For FeB2 (Pnma), I searched for the thickness of a film with (100) faces that gives a mean nearest-neighbour distance of 1.799 Å within 0.002 Å, using calculations with r2SCAN in VASP. The settings available to me were 4.8, 7.2, 9.6 and 11.9 Å, and no others.

I started at 11.9 Å and got 1.804 Å.

I began with the extreme setting, but the value it gave was too high. All remaining settings lay on one side of it. With 9.6 Å I obtained 1.798 Å.

That is close enough to the target of 1.799 Å, and the search ended after two runs.